# Pressure required for a specified lattice parameter b in ScAlGa2O6 (Cm)

Target: a lattice parameter b of 3.02 Å for ScAlGa2O6 (Cm), tolerance 0.01 Å. Variable: pressure. Calculations: PBE in VASP 6.6.1. Only the settings 0, 2.5, 5 and 10 GPa can be run.

Run 1 at 2.5 GPa: 3.04 Å. Pressure usually shortens the lattice parameters. With the value too high, this points to 5 GPa as the next setting. Result: 3.02 Å. This satisfies the tolerance, so no further runs are needed. Total: two runs.